## Searching crystals of space group P3m1 for a chosen bulk modulus

We look for a crystal with a bulk modulus of 52 GPa within 6 GPa among 13 crystals of space group P3m1. Each candidate gets its own PBEsol calculation in VASP 6.6.1.

Earlier calculations give the volume per atom of each candidate, as the following table lists.

| candidate | volume per atom (Å³) |
|---|---|
| Al2GaSbAs2 | 24.91 |
| Al2Ga4Sb3As3 | 25.71 |
| InBAsN | 14.79 |
| AlGa2N3 | 11.06 |
| ScCuS2 | 17.56 |
| Al6AsP5 | 20.86 |
| Mg4Se3S | 25.19 |
| CuAgBrCl | 23.33 |
| TaVGe | 16.05 |
| GaInSbAs | 28.41 |
| Al4SbAs3 | 24.44 |
| Al3Ga3AsN5 | 12.44 |
| HfTi2CN2 | 10.26 |

To choose candidates, we use a trend from earlier results: among crystals of space group P3m1, a larger volume per atom mostly comes with a lower bulk modulus.

1. We start with Al2Ga4Sb3As3, which gives 60 GPa.
2. We need a larger volume per atom and take GaInSbAs, with 28.41 Å³. It returns 53 GPa.

That matches the target 52 GPa within the tolerance, and the search stops at this crystal after two runs.